**Which share of Cl replaced by Br gives KCl (rock salt) the wanted band gap**

Here is how I found the share of Cl replaced by Br at which KCl (rock salt) has a band gap of 4.63 eV, to within 0.04 eV. All runs were done with PBEsol in VASP 6.6.1. Runs are possible only at 0, 25, 50, 75 and 100 %, so that is the set of settings to choose from.

To begin with I tried 100 %, which gave 4.33 eV. Since the starting run sat at the extreme end of the range and its result was already too low, the search could only move the other way. I tried 50 % next and got 4.64 eV.

Since this lies within the tolerance, the search was complete after two runs. An interpolation between the runs puts exactly 4.63 eV at around 51.6 %.